Question: at which pressure does the Fermi velocity of TaS2 (R-3m) reach 5.493 ×10⁵ m/s, within 0.020 ×10⁵ m/s? I answer it with r2SCAN+D3(BJ) calculations in VASP. My calculations are restricted to 0, 2, 4 and 6 GPa, so the answer has to come from those runs.

First run at 0 GPa: 5.319 ×10⁵ m/s.
Result of the first run too low, and that run used the extreme setting at its end of the range. So I can only move one way. 2 GPa gives 5.497 ×10⁵ m/s.
That is within the tolerance, so I stop here after two runs.